Task: pick out, from 8 crystals of four elements, one with an effective electron mass of 0.368 mₑ (within 0.040 mₑ). The effective electron mass comes from r2SCAN runs in the unnamed plane-wave code, one crystal per run. Earlier calculations give the band gap of each candidate. They are listed below.

\begin{tabular}{lrr}
\hline
candidate & structure & band gap (eV) \\
\hline
GaIn2Ag3S6 & C2/m & 1.38 \\
Ga3AsP2O12 & C2 & 4.65 \\
Ca2GaAgSe4 & I-42m & 1.75 \\
Rb2CuAuO2 & C2/m & 1.30 \\
Ba2SbPO6 & Fm-3m & 2.20 \\
MgGePN & P3m1 & 1.67 \\
LuScAl2O6 & I-42m & 3.50 \\
ZrHfSi2O8 & I-4m2 & 5.33 \\
\hline
\end{tabular}

We use a rule from earlier results for crystals of four elements. A larger band gap usually comes with a larger effective electron mass. This guides the choice. Our first choice is MgGePN. The calculation gives 0.325 mₑ. This is below the target. Next comes Ca2GaAgSe4, whose band gap is larger: 1.75 eV. It gives 0.228 mₑ. This goes the wrong way. Ca2GaAgSe4 breaks the rule of thumb, which shows that the band gap alone does not decide. The search continues. A larger band gap should bring the value up. So we try Ba2SbPO6, at 2.20 eV. The result is 0.392 mₑ. That matches 0.368 mₑ. The search ends after three runs.